Which of the 11 films that contain sulfur has an electron affinity of 4.1 eV, within 0.1 eV? We calculate the electron affinity of one candidate after another with PBEsol+D3(BJ) in GPAW. The crystal structures had been relaxed beforehand with a different method, PBEsol. The following table gives the band gap of every candidate, as found in earlier calculations.

```
candidate,crystal structure,film,band gap (eV)
ZnHgS2(11-20),P3m1,7.9 Å,1.57
KLiZnS2(100),I-4m2,3.9 Å,2.62
ZnCd2SeS2(100),Imm2,6.1 Å,1.79
AlAgS2(110),I-42d,6.0 Å,1.81
ZnCdSeS(11-20),R3m,8.1 Å,1.75
MgS(110),rock salt,20.1 Å,1.77
Be3Te2S(110),–,"12 Å, S at the surface",2.22
MgCdTeS(11-20),P3m1,6.5 Å,2.07
MgZn2SeS2(11-20),P3m1,7.8 Å,2.49
ZnS(11-20),wurtzite,7.6 Å,2.71
GaCuSO(11-20),P3m1,3.5 Å,1.52
```

Among films that contain sulfur, a larger band gap has mostly gone together with a smaller electron affinity in earlier results. This trend, which we apply only within films that contain sulfur, guides our choice.

We start with MgZn2SeS2(11-20) and obtain an electron affinity of 3.6 eV.

The value is too low. A smaller band gap should help, so we take Be3Te2S(110), whose band gap is 2.22 eV, and obtain 2.8 eV.

The result for Be3Te2S(110) does not follow the expected trend and lies further from the target. So the band gap is not all that counts, and the search goes on. Since the result is below the target, we turn to a crystal with a smaller band gap, namely ZnHgS2(11-20) (1.57 eV). It gives 4.4 eV.

Drawing a straight line through the last two results, we expect the target near a band gap of 1.69 eV. The closest remaining candidate is ZnCdSeS(11-20) (1.75 eV), which yields 4.1 eV.

We have therefore found the crystal in question and can stop here.